# Target minimum optical phonon frequency: a search among crystals of space group P3m1 that contain phosphorus

Which of 13 crystals of space group P3m1 that contain phosphorus has a minimum optical phonon frequency of 47.4 cm⁻¹, within 1.0 cm⁻¹? The minimum optical phonon frequency is calculated for one candidate at a time, with r2SCAN in the unnamed plane-wave code.

Earlier calculations give the mean nearest-neighbour distance for every candidate. These values are listed here.

\begin{tabular}{lr}
\hline
candidate & mean nearest-neighbour distance (Å) \\
\hline
Al5GaAs3P3 & 2.396 \\
AlInSbP & 2.564 \\
Ga6SbAs3P2 & 2.429 \\
Ga4AsP3 & 2.375 \\
Al6SbAs3P2 & 2.438 \\
Ga6Sb2AsP3 & 2.422 \\
Ga3AsP2 & 2.373 \\
Al2In4Sb5P & 2.680 \\
AlGaIn4P6 & 2.459 \\
GaIn5SbP5 & 2.537 \\
Ga4SbAs2P & 2.450 \\
In6SbAs3P2 & 2.622 \\
In6SbP5 & 2.581 \\
\hline
\end{tabular}

Earlier results for crystals of space group P3m1 that contain phosphorus show a trend. Those with a larger mean nearest-neighbour distance mostly have a lower minimum optical phonon frequency. This guides the choice of the next candidate.

Candidate 1 is Ga6Sb2AsP3. The calculated minimum optical phonon frequency is 36.3 cm⁻¹.

Too low. So the next pick has a smaller mean nearest-neighbour distance. Ga4AsP3, with 2.375 Å, gives 59.4 cm⁻¹.

Linear estimate from the last two results: mean nearest-neighbour distance of about 2.399 Å. Nearest remaining candidate: Al5GaAs3P3, 2.396 Å. Result: 52.1 cm⁻¹.

End of search. The mean nearest-neighbour distance of the wanted crystal should be between 2.396 Å and 2.422 Å. That estimate rests on the results and on the search rule. No untried candidate falls in this range. The closest result came from Al5GaAs3P3: 52.1 cm⁻¹. Total: three runs.